This memo tracks a search through 9 helium interstitials for a defect formation energy of 2.745 eV, within 0.100 eV. Each candidate is run separately with r2SCAN in the unnamed code.

For each candidate, the maximum shift of a host atom from earlier calculations is listed below.

```
candidate  crystal structure                             defect  max. shift of a host atom (Å)
Sc4Ir7Si6              Im-3m  He interstitial, cell of 35 atoms                            0.6
AgPd2Sn               P4/mmm  He interstitial, cell of 33 atoms                            0.2
ThAu2                 P6/mmm  He interstitial, cell of 37 atoms                            0.3
Na3InP2O8               C2/m  He interstitial, cell of 43 atoms                            0.1
Cd2SeS                 I-42d  He interstitial, cell of 41 atoms                            0.1
MoN                   P6_3mc  He interstitial, cell of 33 atoms                            0.1
ThLuAl6                P-6m2  He interstitial, cell of 25 atoms                            0.3
Nb3S4                 P6_3/m  He interstitial, cell of 29 atoms                            0.0
GaAlSb2                 P3m1  He interstitial, cell of 37 atoms                            0.0
```

Earlier results for helium interstitials show that a larger maximum shift of a host atom mostly goes with a higher defect formation energy. We use that to guide the choice.

1. For the first candidate, the He interstitial in GaAlSb2, the defect formation energy is 0.419 eV.
2. We fell short, so the next pick has a larger maximum shift of a host atom. That is the He interstitial in ThAu2, with 0.3 Å, giving 2.075 eV.
3. The result is below target, so a larger maximum shift of a host atom is called for. The He interstitial in Sc4Ir7Si6 has 0.6 Å and comes out at 2.647 eV.

This crystal fits the requirement, which wraps up the search after three runs.